Among 12 crystals of space group Cm, we look for one whose formation energy comes to -1.24 eV/atom, with a tolerance of 0.04 eV/atom. We compute the formation energy candidate by candidate, using PBE in Quantum ESPRESSO 7.5.

Earlier calculations give the mean nearest-neighbour distance of each candidate, as listed below.

| candidate | mean nearest-neighbour distance (Å) |
|---|---|
| AlGa4P4N | 2.22 |
| ZnCdO2 | 2.05 |
| Al5GaInAs6P | 2.47 |
| Y2ScGaN4 | 2.19 |
| MgZn3CdO5 | 2.01 |
| Al5Ga2As6P | 2.46 |
| Hg4B3SbO10 | 1.61 |
| Ga5InSb3As2P | 2.54 |
| Cu4SeSO10 | 1.71 |
| In4As3P | 2.63 |
| Ga2In3As5 | 2.57 |
| ZnCdHgTe3 | 2.74 |

The choice follows a trend from earlier results. In crystals of space group Cm, the formation energy is mostly higher when the mean nearest-neighbour distance is larger.

Our first calculation treats In4As3P and gives a formation energy of -0.24 eV/atom. With the result above the target, we turn to a smaller mean nearest-neighbour distance. The candidate MgZn3CdO5 has a mean nearest-neighbour distance of 2.01 Å and gives -1.55 eV/atom. A linear estimate from the last two results points to a mean nearest-neighbour distance of about 2.16 Å. Y2ScGaN4 comes closest among those left, with 2.19 Å, and gives -1.24 eV/atom. The search stops here, after three runs, because this crystal meets the target closely enough.